This report tracks a search: we vary the pressure for HfSn3O8 (Cmmm) until its mean nearest-neighbour distance reaches 2.1749 Å within 0.0006 Å, calculating with r2SCAN in VASP. We restrict the search to 0, 1.5, 3 and 4.5 GPa, since the setup allows runs at these settings only.

We begin with a run at 0 GPa, which gives 2.1825 Å. The last run leaves the value too high. It is known that pressure usually brings the atoms closer together. Accordingly, the next run takes 3 GPa, giving 2.1747 Å. This falls within the tolerance, which completes the search in two runs. By interpolation, the setting for exactly 2.1749 Å is about 2.92 GPa.